The goal is the biaxial strain in the (001) plane at which SnPbTeSe (P4/mmm) has a volume per atom of 32.41 Å³, to within 0.10 Å³. Each run uses PBE in GPAW 26.7.0. The available settings are 0, +1.2, +2.4 and +3.6 %. No others can be computed.

Start at 0 %. This gives 31.65 Å³.

The result is too low, and stretching a crystal usually gives it more volume. So +1.2 % is the next setting. It yields 32.36 Å³. This meets the target, 32.41 Å³, within the tolerance. The search took two runs.